Here we search among 10 crystals of four elements for a crystal with a band gap of 0.512 eV, give or take 0.070 eV. Each candidate is calculated separately with PBEsol in FLEUR. The geometry of each crystal was taken from a previous relaxation, which used PBE as its method.

We already know the mean atomic mass for all candidates, and it is listed below.

\begin{tabular}{lrr}
\hline
candidate & structure & mean atomic mass (u) \\
\hline
YSc2In2N5 & R-3m & 47.85 \\
Sr2HfPbO6 & P4/mmm & 65.69 \\
NaLiTi4O6 & P-3m1 & 26.45 \\
InAg9GeBi & P3m1 & 113.94 \\
FeCoNiPt & P4mm & 92.14 \\
BaCaTi2O6 & Fm-3m & 36.91 \\
Al3Ga2In3N8 & P3m1 & 42.31 \\
AlGaIn2O6 & R3 & 42.23 \\
BaAgRhAs2 & I-4m2 & 99.59 \\
BaSrTi2O6 & P4mm & 41.67 \\
\hline
\end{tabular}

Earlier results for crystals of four elements show that those with a higher mean atomic mass mostly have a smaller band gap, and we can use this to guide our choice.

We begin with InAg9GeBi, whose band gap comes out as 0.000 eV.

That falls short of the target, so we move to a lower mean atomic mass and calculate FeCoNiPt (92.14 u). The result is 0.000 eV.

The result is too low. Following our rule, we turn to Sr2HfPbO6, which has a lower mean atomic mass of 65.69 u, and obtain 0.539 eV.

That is close enough to 0.512 eV, which makes this crystal the one we wanted. We needed three runs to find it.